### Finding a target minimum direct gap among crystals of three elements

Which of these 15 crystals of three elements has a minimum direct gap of 1.46 eV, to within 0.20 eV? We find out by calculating candidates one after another with PBEsol in SIESTA. Each candidate's mean atomic mass is known beforehand and is listed here.

```
candidate  structure  mean atomic mass (u)
LiAlO2          R-3m                 16.48
ZrHfO4          R-3m                 55.62
Zn5TeS4        I-4m2                 58.27
KMnSb         P4/nmm                 71.93
MgCO3           R-3c                 16.86
K2NaAs      P6_3/mmc                 44.03
CuScO2          R-3m                 35.12
Ge3SnTe4          Cm                105.88
Mg4Ta2O9        P3c1                 40.21
La2PbS4        I-42d                 87.61
Ba2PBr          R-3m                 96.38
MgGeO3           R32                 28.99
ZrSO           P2_13                 46.43
RbAu3Se2       P-3m1                139.05
PbZrO3        I4/mcm                 69.28
```

Within crystals of three elements, the minimum direct gap is mostly smaller when the mean atomic mass is higher, based on earlier results. We lean on that here.

1. The first candidate is ZrHfO4, and its minimum direct gap comes out at 3.63 eV.
2. That is too high, so we move to a crystal with a higher mean atomic mass: Ba2PBr, at 96.38 u. It gives 1.38 eV.

This is the crystal we were looking for, so the search stops after two runs.